### Selecting from crystals that contain oxygen by band gap

Calculations with HSE06 in VASP 6.6.1, one candidate at a time, are to find which of 12 crystals that contain oxygen has a band gap of 7.21 eV within 0.30 eV. The candidates and their known mean atomic mass are these:

| candidate | structure | mean atomic mass (u) |
|---|---|---|
| SrO | rock salt | 51.8 |
| TiO2 | rutile | 26.6 |
| GdO | WC type | 86.6 |
| SiO2 | P4_2/nmc | 20.0 |
| SrO | P6_3/mmc | 51.8 |
| SiO2 | P4_32_12 | 20.0 |
| SnO | P6_3/mmc | 67.4 |
| Mg2ZnO3 | P-3m1 | 27.0 |
| Mg2SO | P-4m2 | 24.2 |
| HfO2 | rutile | 70.2 |
| MgO | wurtzite | 20.2 |
| PbO | P4/nmm | 111.6 |

Among crystals that contain oxygen, a higher mean atomic mass has mostly come with a smaller band gap in earlier results, which guides the selection. First, SrO (P6_3/mmc) is calculated, giving 3.98 eV. Since the result is too low, SiO2 (P4_2/nmc) is taken next, with its lower mean atomic mass of 20.0 u. It gives 7.15 eV. This crystal matches the target, and the search ends here.